# Finding the right strain along [0001] under uniaxial stress for a chosen mean nearest-neighbour distance in Ga4InAs2P3 (R3m)

Calculations with GFN1-xTB, run in tblite 0.8.0, are used here to find the strain along [0001] under uniaxial stress that brings the mean nearest-neighbour distance of Ga4InAs2P3 (R3m) to 2.476 Å within 0.001 Å. The search is confined to 0, +1, +2 and +3 %, as these are the only settings at which runs can be made.

The search opens at 0 %, with a result of 2.454 Å.

It is well established that stretching a crystal usually moves its atoms apart. Given that the current value is too low, +1 % is the natural next choice, and it yields 2.462 Å.

A linear estimate puts the target at about +2.7 %. With +3 % as the closest available setting, the calculation returns 2.476 Å.

That meets the target within the tolerance, so no further runs are needed.